Calculations with r2SCAN in VASP locate the biaxial strain in the (100) plane that brings the volume per atom of NbVMo2O8 (P2/m) to 10.807 Å³, within 0.007 Å³. The computed data cover only the settings -0.5, 0, +0.5 and +1 %.

The search starts at 0 %, with 10.850 Å³.

It is known that stretching a crystal usually gives it more volume. As the value obtained so far is too high, −0.5 % is chosen next and yields 10.804 Å³.

This is within the tolerance of the target, and the search ends.